Our task is to find the pressure at which AlB5P3N3 (Amm2) has a lattice parameter b of 2.7806 Å, within 0.0010 Å. We shall do this by running r2SCAN+rVV10 calculations in VASP. We are limited to a fixed set of settings here, namely 0, 1.5, 3 and 6 GPa, so no other values can be chosen.

Starting at 0 GPa, we obtain 2.7959 Å. So far the value is too high. Since pressure usually shortens the lattice parameters, the next setting to try is 1.5 GPa, which gives 2.7883 Å.

Using a linear estimate based on the last two runs, the target should lie at about 3.0 GPa. We try 3 GPa, the nearest available setting, which gives 2.7812 Å. This lies within the tolerance, so the search is finished after three runs.